Among 8 crystals of space group C2 that contain sulfur, I searched for one with an effective hole mass of 0.27 mₑ, to within 0.01 mₑ, calculating candidates one by one with r2SCAN+D3(BJ)-ATM in the unnamed plane-wave code. Earlier calculations give the following band gap for the candidates:

```
candidate     band gap (eV)
P4S3O3                  2.3
Ga4Cu2P2Se3S            0.7
Li2In2SeS3              2.5
Ga4Cu2P2SeS3            0.8
Ga2Cu2Se3S              0.8
Ga2Cu2SeS3              1.1
In2Ag2SeS3              0.7
In2Cu2SeS3              0.3
```

In earlier results for crystals of space group C2 that contain sulfur, the band gap and the effective hole mass mostly rise together, with a larger band gap usually meaning a larger effective hole mass. This guides my choice. My first calculation is for Ga4Cu2P2Se3S. The result is 0.30 mₑ. Too high, so I move to a smaller band gap and pick In2Cu2SeS3 (0.3 eV). The result is 0.26 mₑ. This is the crystal I was looking for.